## Finding a prescribed minimum optical phonon frequency within crystals of space group Pmn2_1

We look among 9 crystals of space group Pmn2_1 for one with a minimum optical phonon frequency of 48.85 cm⁻¹, within 2.00 cm⁻¹. The candidates are calculated one after the other with r2SCAN, using VASP. Each candidate's volume per atom, known from earlier work of this kind, is given in the table that follows.

| candidate | volume per atom (Å³) |
|---|---|
| InBAsP | 18.95 |
| Ga2SbAs | 25.67 |
| Mg2TeSe | 29.72 |
| GaInAsP | 24.18 |
| In2SbAs | 31.77 |
| RuSbAs | 19.14 |
| AlInAsP | 24.19 |
| Si3Ge | 20.69 |
| Ga2AsCl | 26.41 |

Since earlier results for crystals of space group Pmn2_1 show the minimum optical phonon frequency mostly to be lower when the volume per atom is larger, the candidates are chosen with this in mind.

For the first candidate, Ga2AsCl, the minimum optical phonon frequency comes out at 42.16 cm⁻¹. The result is below the target. We therefore move to a smaller volume per atom and take Ga2SbAs (25.67 Å³), which gives 49.91 cm⁻¹. The result fits the target, so this is the crystal in question. In all, two runs were made.